This section describes a search: at which share of Br replaced by Cl does the mean nearest-neighbour distance of CsRbSnBr6 (F-43m) come to 2.7827 Å, within 0.0090 Å? The calculations were done with PBE, using GPAW. Only the settings 0, 33.3, 66.7, 83.3 and 100 % can be computed, and the search is restricted to these values.

At 33.3 %, the first calculation gives 2.8654 Å. The result lies above the target, but a single run says nothing about the direction. A second run at 0 % gives 2.9375 Å. The last two points, joined by a straight line, suggest about 71 %. We take the nearest available setting, 66.7 %, which gives 2.8087 Å. Drawing a straight line through the last two results, we expect the target at about 80 %. The nearest setting we can use is 83.3 %, and it gives 2.7801 Å. With this result inside the tolerance, the search is complete. It took four runs in total.